## Target minimum direct gap for ScAlTeC (R3m): search over thickness of a film with (11-20) faces

Using CP2K 2026.2 with PBE, we vary the thickness of a film with (11-20) faces for ScAlTeC (R3m) until its minimum direct gap comes to 0.69 eV, within 0.04 eV. The crystal structures had been relaxed with PBEsol before these calculations. Only the settings 3.8, 7.6, 11.4 and 15.2 Å can be computed, and the search is restricted to them.

The search begins at 3.8 Å, which gives 1.43 eV. Run one was made at the edge of the available settings. Its value was too high, which leaves settings on one side only. Setting 7.6 Å comes next and gives 0.87 eV. Going further in the same direction, the run at 11.4 Å gives 0.70 eV. With this, the target is met and the search is complete.